The goal is to find the strain along [010] under uniaxial stress at which the band gap for Ta2O5 (Cmmm) comes to 2.226 eV, within 0.007 eV. I ran PBE calculations in VASP at several settings. The calculations can only be done at -2, -1, 0, +1 and +2 %. Any answer has to come from that set.

The first setting tried is -1 %, which gives 2.127 eV. The value is below the target, but a single run doesn't show the direction. A second run at -2 % gives 2.093 eV. Drawing a straight line through the last two results puts the target at roughly +1.9 %. The closest available setting, +2 %, gives 2.229 eV. That's within the tolerance, so the search is done.